At which biaxial strain in the (010) plane does the minimum direct gap of Al3InO6 (Cm) reach 3.46 eV, within 0.01 eV? This is answered here by calculations with TPSS in VASP 6.6.1. All geometries had been relaxed with r2SCAN prior to the calculations reported here. For reference, the available settings are 0, +0.8, +1.6 and +2.4 %, and no others.

Starting at 0 %, the calculation gives 3.63 eV.
A value above the target at the outermost setting leaves settings on one side only. The next, +0.8 %, yields 3.56 eV.
A linear estimate based on the two most recent runs points to about +1.94 %. Running at the nearest setting, +1.6 %, gives 3.47 eV.
This lies within the tolerance, so the search ends after three runs.